### Finding the strain along [0001] under uniaxial stress that gives CdSn3S4 (R-3m) a chosen mean nearest-neighbour distance

For CdSn3S4 (R-3m) we are looking for the strain along [0001] under uniaxial stress that gives a mean nearest-neighbour distance of 2.8454 Å, with a tolerance of 0.0007 Å. The calculations use PET-MAD-S 1.6 in UPET 0.3.1. Keep in mind that runs are possible only at -3, -1.5, 0, +1.5 and +3 %, and at no other setting.

The first run is at +1.5 %, and it gives 2.8522 Å.

Here the physics tells us where to go: stretching a crystal usually moves its atoms apart. Our value is too high, so we step to 0 % and get 2.8485 Å.

A straight line through the two most recent points crosses the target at about -1.3 %. Running at the nearest setting, -1.5 %, gives 2.8456 Å.

That falls within the tolerance, so we are done.